Calculations with PBEsol in VASP 6.6.1 are used to identify, among 13 crystals that contain antimony, a crystal with a band gap of 3.544 eV, within 0.100 eV. Candidates are taken one at a time.

Values of formation energy from earlier calculations are available for all candidates and are given below.

```
candidate	structure	formation energy (eV/atom)
Al12BiSb4AsP6	Cm	-0.27
CrSb	NiAs type	0.15
Ga2In3Sb3As2	Cm	-0.11
Al2GaInSbAs5	Cm	-0.16
GaB2Sb3	Cc	0.29
Mg4SbNCl2	I-4m2	-0.86
SbPO4	P2_1/m	-1.96
AuPb2SbTe5	P3m1	-0.15
B4Sb3P	Cm	0.27
BaCa2PbBiSbS	I4mm	-1.02
KSbF6	Fm-3m	-2.59
Mg4AgAu3Sb4	P-43m	-0.40
Al2Ga3Sb3As2	Imm2	-0.18
```

Earlier results for crystals that contain antimony show that a higher formation energy mostly goes with a smaller band gap. This tendency guided the choice of candidates. Starting with GaB2Sb3, the calculated value is 0.297 eV. This result is too low, so a crystal with a lower formation energy is taken next: SbPO4, with −1.96 eV/atom. It gives 3.578 eV. As the result lies within the tolerance, the search ended with this crystal.